I wanted to find the pressure at which Zn2Cd3Sn3O8 (P4mm) has a lattice parameter c of 14.9245 Å (tolerance 0.0600 Å), so I ran VASP 6.6.1 with PBE+D3(BJ) at several settings. Any run I do has to be at one of 0, 1, 2 and 3 GPa, as no other settings are possible.

At 0 GPa, the first result was 15.8736 Å. The value so far was too high. Since pressure usually shortens the lattice parameters, I knew which side to go to, and the next run at 1 GPa gave 15.4192 Å. From a linear estimate based on the last two results, the target should lie near 2.1 GPa. I ran the closest available setting, 2 GPa, and got 14.9593 Å. This meets the target of 14.9245 Å within the tolerance, and I ended the search after three runs.